Which pressure brings the band gap of ZrZnAl2N4 (Pm) to 4.33 eV, within 0.01 eV? Calculations with GLLB-SC, carried out in GPAW, settle this. The structures used here come from an earlier relaxation with PBEsol. Only the settings 0, 3, 6 and 9 GPa can be computed.

At 0 GPa, the calculation yields 4.14 eV. The opening run sat at one end of the range of settings. Its value is too low. This leaves only the settings on one side. The search continues with 3 GPa, which yields 4.21 eV. A straight line through the last two runs reaches the target at about 8.1 GPa. The nearest available setting is 9 GPa, and it gives 4.33 eV. This meets the target of 4.33 eV within the tolerance. The search stops after three runs.